We calculate the density of 17 crystals that contain silver one after the other with PBEsol in GPAW, until a value lies within 0.3 g/cm³ of 6.5 g/cm³. Known values of mean atomic mass for all candidates:

| candidate | structure | mean atomic mass (u) |
|---|---|---|
| Li2Ag2TeSe | P4mm | 72.7 |
| K2AgI3 | P-3m1 | 94.5 |
| In2AgAu4Sn | Pmm2 | 155.5 |
| AgTe3 | Im-3m | 122.7 |
| KAg3Se2 | C2/m | 86.8 |
| InAg6Sn | P4/mmm | 110.1 |
| AlAgSeS | Cc | 61.5 |
| Ag3AuSn4 | P2/m | 124.4 |
| AgO | P4_2/mmc | 61.9 |
| InCuAgPd3 | P3m1 | 100.9 |
| AgAu4Sb | P-6m2 | 169.6 |
| Nb4Zn2Al6AgSi3 | Pmm2 | 53.5 |
| Ag2HgSnTe4 | Fmm2 | 130.7 |
| Cu2AgSn | Heusler | 88.4 |
| Cs2GaAgCl6 | Fm-3m | 65.6 |
| Ag2PdSn | Pmn2_1 | 110.2 |
| Ag2SnCl6 | Fm-3m | 60.8 |

The search draws on a trend seen earlier for crystals that contain silver: a higher mean atomic mass mostly comes with a higher density.

We start with Nb4Zn2Al6AgSi3: 5.8 g/cm³. Since the value is below the target, the next candidate has a higher mean atomic mass: Ag2SnCl6 at 60.8 u, giving 4.3 g/cm³. The result for Ag2SnCl6 departs from the expected trend, which shows that the mean atomic mass is only a rough guide. The search proceeds. To bring the value up, Cu2AgSn is chosen for its higher mean atomic mass of 88.4 u. It yields 9.6 g/cm³. Joining the last two results by a straight line gives a mean atomic mass of roughly 72.3 u. Among those left, Li2Ag2TeSe is nearest at 72.7 u. It yields 6.1 g/cm³. Too low. Next is KAg3Se2, whose mean atomic mass is higher at 86.8 u. Result: 6.3 g/cm³. KAg3Se2 meets the target with 6.3 g/cm³, after five runs.